At what biaxial strain in the (001) plane does Zr2HfTiO8 (Pm) arrive at a minimum direct gap of 3.46 eV, give or take 0.02 eV? The search below answers this with WC calculations in Quantum ESPRESSO. The structures themselves were not optimized in this step but had already been relaxed with PBEsol. Runs are available at -3, -1.5, 0, +1.5 and +3 % and at no other settings.

The search begins at 0 %, where the result is 3.51 eV. This result is above the target, and one run alone cannot show which way the setting should move, so the next run is made at -1.5 %, giving 3.56 eV. A linear estimate from the last two runs points to roughly +1.5 %, so the next run uses the nearest available setting, +1.5 %, and yields 3.45 eV. With that, the target of 3.46 eV is met within the tolerance, and three runs turned out to be enough.